Looking among point defects in crystals that contain arsenic for one with the wanted defect formation energy

Using PBEsol in VASP, the defect formation energy of 9 point defects in crystals that contain arsenic is calculated one at a time until one comes to 1.77 eV, within 0.10 eV. Here is the maximum shift of a host atom of each candidate, as known from earlier calculations:

| candidate | crystal structure | defect | max. shift of a host atom (Å) |
|---|---|---|---|
| Ga4As3P | P-43m | P vacancy, cell of 31 atoms | 0.205 |
| AlGaSbAs | Pm | Al vacancy (site 2 of 4), cell of 31 atoms | 0.376 |
| SrPd2AsP | I4mm | Sr interstitial, cell of 26 atoms | 2.476 |
| Al5AsP2N2 | R3m | Cu interstitial, cell of 31 atoms | 1.296 |
| AlGa5As4P2 | Pm | P-on-As antisite (site 3 of 4), cell of 24 atoms | 0.067 |
| LuZnCuAs2 | P3m1 | Cu interstitial, cell of 31 atoms | 0.156 |
| AlGa4As4P | R3m | P-on-As antisite (site 4 of 4), cell of 30 atoms | 0.067 |
| Ga3SbAsP | Imm2 | As vacancy, cell of 29 atoms | 0.631 |
| Al4SbAs2P | Pmm2 | Sb-on-P antisite, cell of 32 atoms | 0.209 |

The choice was guided by earlier results for point defects in crystals that contain arsenic, where those with a larger maximum shift of a host atom mostly had a higher defect formation energy. Starting with the P-on-As antisite in AlGa4As4P, the result was -0.16 eV. The value is too low, so the next choice was the Cu interstitial in Al5AsP2N2, whose maximum shift of a host atom is larger at 1.296 Å. It came out at 0.92 eV. A straight line through the last two results puts the target at a maximum shift of a host atom of about 2.263 Å. Of the candidates left, the Sr interstitial in SrPd2AsP comes nearest, at 2.476 Å, and it gave 3.52 eV. To answer your question: we did not find a match. The rule guiding the search, together with what we have computed, puts the maximum shift of a host atom of the wanted crystal somewhere from 1.296 Å to 2.476 Å. None of the candidates we have not yet tried lies in that window. The nearest result was that of the Cu interstitial in Al5AsP2N2, with 0.92 eV.